Determination of the biaxial strain in the (001) plane that yields a prescribed band gap in AlGaIn2P4 (P-4m2)

For AlGaIn2P4 (P-4m2), the biaxial strain in the (001) plane giving a band gap of 2.279 eV within 0.006 eV is searched for, using GLLB-SC as implemented in GPAW. The geometries used here had been obtained beforehand by relaxation with r2SCAN. The settings considered here are restricted to -1, -0.5, 0, +0.5 and +1 %.

The search is begun at 0 %, where 2.318 eV is found. Since the value is too high and the direction of change is not yet known, a second calculation is carried out at -1 %, yielding 2.365 eV. From a straight line through the two most recent results, the target is expected at about +0.83 %. The run is made at +1 %, the nearest available setting, and gives 2.263 eV. A linear estimate from the last two runs places the target near +0.69 %. The closest setting available is +0.5 %, and it yields 2.291 eV. The results for +0.5 % and +1 % lie on either side of 2.279 eV, and no other settings are available between them. Since both miss the tolerance, the search is concluded without success. The closer result, 2.291 eV, belongs to +0.5 %, and a linear estimate places the target near +0.71 %.